## Tuning the mean nearest-neighbour distance of LaNi4Cu (P-6m2) by strain along [0001] under uniaxial stress

Here we look for the strain along [0001] under uniaxial stress at which the mean nearest-neighbour distance of LaNi4Cu (P-6m2) equals 2.503 Å, within 0.001 Å, based on PBEsol calculations in VASP. Runs are available only at the following settings: 0, +0.5, +1 and +1.5 %.

The search starts at 0 %, which gives 2.499 Å. At this point the value is too low. We know that stretching a crystal usually moves its atoms apart. Following that, the next choice is +0.5 %, and the result is 2.503 Å. This result is close enough to the target of 2.503 Å, and the search stops after two runs.